**Strain along [001] under uniaxial stress and the volume per atom of ZrTiO4 (Pmmm)**

At which strain along [001] under uniaxial stress does the volume per atom of ZrTiO4 (Pmmm) equal 11.86 Å³, within 0.01 Å³? The question is answered by PBE calculations in VASP 6.6.1. The setting can take only the values -1, 0, +1 and +2 %, and no others are available for calculation.

The initial run is made at 0 % and gives 11.94 Å³. At this stage the result was too high. It is known that stretching a crystal usually gives it more volume. Accordingly, the search moved to -1 %, where the calculated value was 11.86 Å³. As this is within the tolerance of the target value, no further runs were made. The search required two runs.